The question is at which pressure the minimum direct gap of SnPbO2 (Cmc2_1) reaches 1.430 eV, within 0.010 eV. I answered it with PBE+rVV10L calculations in VASP 6.6.1. The crystal structures come from a prior rVV10 relaxation. Runs are only possible at 0, 1.5, 3 and 4.5 GPa, so I'll stick to those.

At 0 GPa the first calculation gives 1.607 eV.

With the first run placed at one end of the range of settings and its result too high, all remaining candidates lie on a single side. Among them, 3 GPa comes next, and it gives 1.425 eV.

That is within the tolerance, so I stopped there.